Screening crystals that contain cadmium for a chosen maximum zone-centre phonon frequency without LO shift

Goal: among 12 crystals that contain cadmium, a crystal with a maximum zone-centre phonon frequency without LO shift of 171.5 cm⁻¹ (within 20.0 cm⁻¹). Each candidate was run singly with PET-MAD-S 1.6 in UPET. Before the runs, the mean atomic mass of all candidates was available, as follows.

```
candidate          mean atomic mass (u)
Cd2HgSeS2 (I-4m2)                 94.75
MgCdGe2O6 (R3)                    37.80
Cd3TeSeS (P3m1)                   95.98
MgCdSn2O6 (R3)                    47.01
CdHgPb3Se5 (Imm2)                132.95
ZnCdSe2 (P6_3mc)                  83.93
Li2CdPb (Heusler)                 83.37
MgCdS2 (P4/mmm)                   50.21
Cd7Se5S2 (Immm)                   88.99
Cd2Hg5S7 (R3m)                   103.73
Cd2NF (P-3m1)                     64.46
Li2CdSn (Heusler)                 61.25
```

Guide for the choice: in earlier results for crystals that contain cadmium, those with a higher mean atomic mass mostly had a lower maximum zone-centre phonon frequency without LO shift. A first calculation on Li2CdPb gave a maximum zone-centre phonon frequency without LO shift of 287.5 cm⁻¹. Above target, so the search went to Cd2Hg5S7, whose mean atomic mass of 103.73 u is higher. Result: 285.3 cm⁻¹. The last result was above the target. Next was CdHgPb3Se5, chosen for its higher mean atomic mass of 132.95 u, and it gave 172.9 cm⁻¹. The value fell within the tolerance, so the search ended with this crystal.